I want to know at which share of Zn replaced by Hg the lattice parameter a of ZnS (wurtzite) reaches 4.028 Å, within 0.020 Å. I answer this with MACE-MPA-0 calculations in MACE. The available runs cover 0, 25, 50, 75 and 100 % and nothing in between.

Starting at 75 %, I obtain 4.134 Å.

The result lies above the target. I do not yet know which way to go, so I try 100 %, which gives 4.246 Å.

By a linear estimate from the last two runs, the target lies near 51 %. I run the closest available setting, 50 %, and get 4.023 Å.

That is within the tolerance, so I ended the search here after three runs.